A screen of crystals of space group P4/mmm that contain nitrogen by maximum atomic spin moment

Here the question is which of 12 crystals of space group P4/mmm that contain nitrogen gives a maximum atomic spin moment of 0.653 μB. A deviation of 0.070 μB is allowed. The maximum atomic spin moment is calculated candidate by candidate, using PBE in SIESTA. The table below shows the density of states near the Fermi level for each candidate. These values come from earlier calculations.

\begin{tabular}{lr}
\hline
candidate & DOS within 0.2 eV of the Fermi level (states/eV per atom) \\
\hline
TaCrN2 & 0.461 \\
Mn6Zn2BN & 0.641 \\
Zn2Co6BN & 1.014 \\
HfVN2 & 0.692 \\
Cd2Co6CN & 1.135 \\
VMoN2 & 0.829 \\
ZrCrN2 & 0.366 \\
Cd2Fe6CN & 0.958 \\
Mn6Ga2CN & 0.755 \\
FeNiN & 0.749 \\
Mn6Cd2CN & 0.593 \\
NbCrN2 & 0.491 \\
\hline
\end{tabular}

Earlier results for crystals of space group P4/mmm that contain nitrogen show a trend. Those with a higher density of states near the Fermi level mostly have a smaller maximum atomic spin moment. This guides the choice.

The search begins with TaCrN2. The maximum atomic spin moment is 2.716 μB. The value is too high. The next crystal, Zn2Co6BN, has a higher density of states near the Fermi level: 1.014 states/eV per atom. It gives 0.697 μB. This crystal meets the target of 0.653 μB. The search is complete.